To see at which biaxial strain in its plane Tl2O (single layer) attains a mean nearest-neighbour distance of 2.4926 Å, within 0.0020 Å, we run a sequence of calculations with PBEsol in Quantum ESPRESSO. We should keep in mind that runs can only be made at the following settings: -3, -1.5, 0, +1.5 and +3 %.

The first run, at 0 %, gives 2.5165 Å. The value so far is too high. Since stretching a crystal usually moves its atoms apart, the next setting should lie on the side this indicates, and so we take -3 %, which gives 2.4916 Å. With this the target of 2.4926 Å is reached within the tolerance, and the search ends after two runs. An interpolation between the runs places exactly 2.4926 Å at roughly -2.88 %.